Among 10 crystals that contain barium, the aim is to find one whose longitudinal speed of sound equals 7.35 km/s to within 0.20 km/s. Candidates are calculated one after another with LDA in GPAW.

Earlier calculations give the mean nearest-neighbour distance of each candidate, listed in the following table.

| candidate | structure | mean nearest-neighbour distance (Å) |
|---|---|---|
| Ba2TaAsO6 | Fm-3m | 2.171 |
| Ba2ZrTiO6 | Fm-3m | 2.154 |
| BaMg2Sb2 | P-3m1 | 2.971 |
| BaNaAs | P-6m2 | 3.012 |
| BaPdAs | P-6m2 | 2.782 |
| BaSr3Li4P4 | C2/m | 2.719 |
| Ba2TiSnO6 | Fm-3m | 2.144 |
| BaIn3 | Cu3Au type | 3.423 |
| BaSrZrTiO6 | F-43m | 2.137 |
| Ba2ZrSnO6 | Fm-3m | 2.220 |

Within crystals that contain barium, earlier results link a larger mean nearest-neighbour distance to a smaller value of longitudinal speed of sound in most cases. The candidates are chosen accordingly.

Starting with Ba2TiSnO6, the longitudinal speed of sound is found to be 6.91 km/s. Because the result is too low, BaSrZrTiO6 is calculated next. Its mean nearest-neighbour distance of 2.137 Å is smaller, and it yields 7.47 km/s. This crystal fulfils the condition, which concludes the search.